Search for Fe2CoNiB4 (Pm): at what biaxial strain in the (001) plane is the strain normal to the plane equal to -1.25 %, within 0.30 %? Each run is a PBE calculation in the unnamed code. Runs are available only at -2, -1, +1 and +2 %.

The search starts at +2 %. The result is -2.50 %. Current value: too low. It is known that a crystal that is stretched in a plane usually gets thinner across it. That points to -1 %, which gives 1.27 %. By a straight line through the last two results, the target lies near +1.0 %. So the next run is at +1 %. It gives -1.24 %. That is close enough to -1.25 %. Search done after three runs.